The question is which pressure gives BaSrHf2O6 (Imm2) a lattice parameter c of 5.78 Å, within 0.01 Å. Runs at several settings with PET-OMAD-S in UPET 0.3.1 answer it. For reference, the available settings are 0, 5, 10 and 20 GPa, and no others.

The search starts at 0 GPa, with a result of 5.83 Å.

It is known that pressure usually shortens the lattice parameters. With the current value too high, the next setting to try is 5 GPa, which yields 5.78 Å.

The result meets the target within the tolerance, which ends the search after two runs.